## In search of the right share of Zn replaced by Mg: the lattice parameter a of ZnO (wurtzite)

Calculations with PET-OMAD-S, performed in UPET 0.3.1, are used to locate the share of Zn replaced by Mg at which ZnO (wurtzite) has a lattice parameter a of 3.23 Å, within 0.01 Å. Calculations are available only at the following settings: 0, 25, 50, 75 and 100 %.

At 100 %, the starting point, the calculation returns 3.30 Å. Since the first run already used an extreme setting and its result came out too high, there was no choice about the direction of the next step. That step was 75 %, with a result of 3.29 Å. Direction correct, distance too short: the next run goes on to 25 % and gives 3.25 Å. The step helped but fell short, so the setting is pushed on to 0 %, giving 3.23 Å. This meets the target within the tolerance, and four runs were needed in all.